## Which strain along [001] under uniaxial stress gives Cs2Ag4IBrCl4 (Pm) the required volume per atom

PBEsol calculations in the unnamed plane-wave code locate the strain along [001] under uniaxial stress that gives Cs2Ag4IBrCl4 (Pm) a volume per atom of 30.938 Å³, within 0.020 Å³. The available runs cover -2.4, -1.6, -0.8 and 0 % and no settings in between.

We start at −2.4 % and obtain 30.685 Å³.

The current result is too low, and stretching a crystal usually gives it more volume. The search therefore tries −1.6 % next and obtains 30.800 Å³.

The linear estimate from the last two runs puts the target near −0.64 %. We run the closest setting, −0.8 %, and get 30.932 Å³.

That result meets the tolerance, and the search ends after three runs.